The question here is at which strain along [010] under uniaxial stress the density of Th2MnN3 (Immm) reaches 10.70 g/cm³, within 0.01 g/cm³. I answered it with CHGNet 0.3.0 calculations in the chgnet package. We were limited to runs at 0, +1, +2 and +3 %.

The search begins at 0 %. Here the result is 10.73 g/cm³. So far the result is too high. Since stretching a crystal usually lowers its density, the next setting should be +2 %. The run with +2 % gives 10.64 g/cm³. A straight line through the last two runs reaches the target at about +0.7 %. The nearest available setting is +1 %. It gives 10.70 g/cm³. The target of 10.70 g/cm³ is met within the tolerance. The search took three runs.